Which share of Ti replaced by Hf puts the entropy at 298 K of TiB2 (P6/mmm) at 9.05 J/(K·mol of atoms), within 0.20 J/(K·mol of atoms)? Calculations with PBEsol in VASP 6.6.1 settle it. Runs are only available at 0, 25, 50, 75 and 100 %.

Starting at 50 %: 11.64 J/(K·mol of atoms). Too high. With one point the direction is unclear, so a second run at 25 % gives 10.41 J/(K·mol of atoms). Correct direction, too small a step. Next run at 0 %: 9.07 J/(K·mol of atoms). That is within the tolerance, so the search stops here.